## Search for the pressure that gives Ta3Nb4N7 (C2/m) the wanted lattice parameter a

The aim is to find the pressure at which Ta3Nb4N7 (C2/m) has a lattice parameter a of 13.372 Å (within 0.004 Å), using PBEsol calculations carried out with VASP 6.6.1. Runs are restricted to 0, 1.5, 3 and 6 GPa.

At 6 GPa, the initial value is 13.317 Å.

It is known that pressure usually shortens the lattice parameters. With the current value too low, 3 GPa is chosen next and yields 13.353 Å.

The linear estimate based on the last two runs is about 1.4 GPa. Running at the nearest available setting, 1.5 GPa, yields 13.371 Å.

With this value inside the tolerance, the search is complete.